The task is to pick, from 9 crystals of space group Cmc2_1 that contain oxygen, a crystal whose band gap is 4.3 eV, within 0.1 eV. The band gap is computed with rev-vdW-DF2 in VASP 6.6.1, one candidate after another. Here is the mean nearest-neighbour distance for each candidate, taken from earlier calculations:

```
candidate  mean nearest-neighbour distance (Å)
ZnGeO2                                    1.91
ZnSnO2                                    2.04
ScHO2                                     1.54
CdSnO2                                    2.14
SnO                                       2.16
AlHO2                                     1.45
GeO                                       1.96
MgGeO2                                    1.94
GePbO2                                    2.00
```

In crystals of space group Cmc2_1 that contain oxygen, the mean nearest-neighbour distance and band gap have tended to move in opposite directions in earlier results: a larger mean nearest-neighbour distance mostly means a smaller band gap. That guides the search.

The first candidate, SnO, gives 1.3 eV. That falls short, so the next candidate is ScHO2, with a smaller mean nearest-neighbour distance of 1.54 Å. Its result is 4.4 eV. So this is the one, and the search ends after two runs.